Suppose we need the density of Sr2CuBr2O2 (I4/mmm) to be 5.180 g/cm³, to within 0.006 g/cm³. At which strain along [001] under uniaxial stress does that happen? Calculations with r2SCAN+D3(BJ) in VASP can tell us. In this tutorial, the only settings we can run are 0, +0.75, +1.5 and +2.25 %.

At 0 %, the first run comes out at 5.249 g/cm³. So far the value is too high. Since stretching a crystal usually lowers its density, the next setting should lie on the side this points to, so we try +1.5 %. It gives 5.191 g/cm³.

The direction was right, yet the step was too small. Going on to +2.25 % gives 5.162 g/cm³. No setting gives a result within the tolerance. The two neighbours +1.5 % and +2.25 % have results on either side of the target of 5.180 g/cm³, and +1.5 % is the closer of them with 5.191 g/cm³. A straight line between the two results would meet the target at about +1.78 %.